At which biaxial strain in the (010) plane does WO3 (Cmcm) attain a band gap of 0.94 eV, to within 0.01 eV? This was determined from vdW-DF-cx calculations performed with SIESTA 5.4.2. Calculations are available only at the following settings: 0, +0.8, +1.6 and +2.4 %.

At 0 %, the calculation gives 1.12 eV.

Since the initial calculation was performed at the extreme setting and already exceeded the target, the search could continue in one direction only. The setting +0.8 % was examined next and yielded 1.02 eV.

A linear estimate from the last two results places the target near +1.44 %. At the closest available setting, +1.6 %, we obtain 0.94 eV.

With the target of 0.94 eV reproduced within the tolerance, the search is complete.